Matching a desired maximum atomic spin moment within crystals of the CdI2 type

Using GPAW 26.7.0 at the PBE level, we calculate the maximum atomic spin moment of 11 crystals of the CdI2 type one at a time until a value of 1.333 μB, within 0.050 μB, is found. Earlier calculations provide the mean nearest-neighbour distance for every candidate, as summarised in the following table.

```
candidate  mean nearest-neighbour distance (Å)
CoCu2                                     2.52
Ni2Pt                                     2.52
Co2Ru                                     2.51
MnFe2                                     2.43
VTe2                                      2.71
Mg2Co                                     2.66
Co2Ag                                     2.49
CoRu2                                     2.60
FeCo2                                     2.49
Co2Pd                                     2.50
Co2Cu                                     2.46
```

In the case of crystals of the CdI2 type, earlier work shows that a larger mean nearest-neighbour distance is largely associated with a smaller maximum atomic spin moment, and the search is steered accordingly. The initial calculation, for VTe2, returns a maximum atomic spin moment of 0.916 μB. Since the result lies below the target, the next candidate should have a smaller mean nearest-neighbour distance. The choice is Mg2Co (2.66 Å), giving 1.338 μB. As this matches the target within the tolerance, the crystal sought has been found and the search terminates.